Screening of films with (11-20) faces for ionisation energy

For 9 films with (11-20) faces, the question is which one reaches an ionisation energy of 5.39 eV within 0.04 eV. One candidate after another is calculated with HSE06, using VASP 6.6.1. Structural relaxation preceded the calculations and was carried out with PBE.

The following table lists the band gap of each candidate, known from earlier calculations.

| candidate | crystal structure | film | band gap (eV) |
|---|---|---|---|
| CuAgCl2(11-20) | P3m1 | 3.9 Å | 3.0 |
| Ga2InSbAs2(11-20) | P3m1 | 10.7 Å | 1.3 |
| CdHgS2(11-20) | R3m | 8.4 Å | 2.0 |
| AlP(11-20) | wurtzite | 11.7 Å | 2.6 |
| SiGe3(11-20) | P3m1 | 6.0 Å, H-capped | 2.6 |
| ZnCdHgSe3(11-20) | P3m1 | 6.4 Å | 2.1 |
| Al2SbAs(11-20) | R3m | 12.7 Å | 1.4 |
| Hg2TeSe(11-20) | P3m1 | 9.1 Å | 1.3 |
| Li2ICl(11-20) | R-3m | 4.0 Å | 5.4 |

Guided by earlier results for films with (11-20) faces, in which a larger band gap mostly came with a higher ionisation energy, the search picks its candidates accordingly.

The search starts with CdHgS2(11-20), whose ionisation energy is found to be 6.41 eV. The value is above the target. Moving to a smaller band gap, the search turns to Ga2InSbAs2(11-20) (1.3 eV), which gives 5.19 eV. From a straight line through the two latest points, a band gap of about 1.4 eV is expected to meet the target. Next comes Al2SbAs(11-20), whose band gap of 1.4 eV is the closest available, with a result of 5.38 eV. This crystal is therefore the one sought, and the search ends.